**C-axis product of resistivity and mean free path of AlCo (CsCl type) as a function of biaxial strain in the (001) plane**

Aim: to find the biaxial strain in the (001) plane at which the c-axis product of resistivity and mean free path of AlCo (CsCl type) reaches 18.879 ×10⁻¹⁶ Ω m², within 0.500 ×10⁻¹⁶ Ω m². Method: PBE calculations in VASP 6.6.1. Calculations can be carried out at the following settings only: -1.6, -0.8, +0.8 and +1.6 %.

Run 1, at +1.6 %, gives 19.912 ×10⁻¹⁶ Ω m².

The first run used an end setting of the range and its result was too high, so only settings on one side remain. The next is -0.8 %, which gives 15.028 ×10⁻¹⁶ Ω m².

Drawing a straight line through the two latest results puts the target near +1.09 %, so the next run is at +0.8 %. It gives 18.754 ×10⁻¹⁶ Ω m².

The result agrees with the target of 18.879 ×10⁻¹⁶ Ω m² to within the tolerance, so the search is complete after three runs.